We want the biaxial strain in the (11-20) plane that brings the density of ZrAlNi (P-62m) to 6.088 g/cm³, give or take 0.010 g/cm³. Calculations with PBE, run in VASP 6.6.1, are used to find it. For reference, the available settings are -1, 0, +1 and +2 %, and no others.

First run at +1 %: 6.027 g/cm³. Current result too low. Physically, stretching a crystal usually lowers its density. That points towards -1 %, which returns 6.157 g/cm³. Drawing a straight line through the last two points puts the target near +0.1 %. We run the nearest available setting, 0 %, and get 6.090 g/cm³. That is near enough to 6.088 g/cm³. Search finished after three runs.